# Locating the biaxial strain in the (0001) plane at which ZrPCl (P3m1) reaches a target minimum optical phonon frequency

This section determines the biaxial strain in the (0001) plane that gives ZrPCl (P3m1) a minimum optical phonon frequency of 134.21 cm⁻¹, within 0.40 cm⁻¹, from PBE+D3(BJ) calculations in GPAW 26.7.0. The available settings are limited to -2.4, -1.2, 0, +1.2 and +2.4 %.

A first run at −2.4 % gives a value of 137.57 cm⁻¹. The result at the extreme setting exceeds the target, which leaves settings on a single side. Of these, −1.2 % is the next to run, and it returns 136.01 cm⁻¹. A linear estimate from the last two runs places the target near +0.2 %. We run the closest available setting, 0 %, and obtain 134.04 cm⁻¹. This value is within the tolerance, which ends the search.